Which of 10 crystals of space group R-3m has a Fermi velocity of 5.54 ×10⁵ m/s, within 0.20 ×10⁵ m/s? We calculated the Fermi velocity with PBE in GPAW 26.7.0, one candidate at a time. The structures entering these calculations had been optimized with PBEsol.

Below, each candidate is listed together with its known mean atomic mass.

| candidate | mean atomic mass (u) |
|---|---|
| Fe2TeO | 63.82 |
| NiSnTe2 | 108.15 |
| MgCoO2 | 28.81 |
| TiNbSi2 | 49.24 |
| GaAlAs2 | 61.64 |
| Mn2TeO | 63.37 |
| AgSbTe2 | 121.21 |
| ScNbC2 | 40.47 |
| TiSnN2 | 48.65 |
| InAg | 111.34 |

For crystals of space group R-3m, earlier results indicate that the Fermi velocity is mostly higher where the mean atomic mass is higher. The search made use of this relation. We began with GaAlAs2, for which the Fermi velocity is 7.39 ×10⁵ m/s. As the result exceeds the target, we turned to a crystal with a lower mean atomic mass, namely ScNbC2 (40.47 u), which yields 5.57 ×10⁵ m/s. This agrees with the target of 5.54 ×10⁵ m/s within the tolerance, so this crystal is the one sought, identified after two runs.